Calculations with PBE in Quantum ESPRESSO are used to find the biaxial strain in the (0001) plane at which the mean nearest-neighbour distance of BaVSe3 (P6_3/mmc) comes to 2.732 Å, within 0.001 Å. The choice is limited to -1, 0, +1 and +2 %, since these are the only settings at which runs can be made.

A first run is made at +1 %. It gives 2.723 Å.

Here the value is too low, and stretching a crystal usually moves its atoms apart. This points to +2 % as the next setting, which yields 2.732 Å. The result lies within the tolerance, and the search stops here.